The target is a minimum direct gap of 1.331 eV for HfSeS (P3m1), within 0.008 eV. To find the number of layers that gives it, runs with LDA in FLEUR MaX-R8.1 were made. With PBE+D3(BJ), the crystal structures had been relaxed prior to the calculations reported here. Only the following settings are available for the runs: 1, 2, 3 and 4 layers.

At 1 layer, the first run gives 1.455 eV. A value that is too high, from a first run at an extreme setting, leaves settings on one side only. Next in line was 2 layers, which gave 1.408 eV. Right direction, not far enough. Going further, to 4 layers, gives 1.290 eV. Since the results at 2 layers and 4 layers bracket the target, 3 layers is tried next and gives 1.325 eV. The target is reached at 3 layers, with 1.325 eV.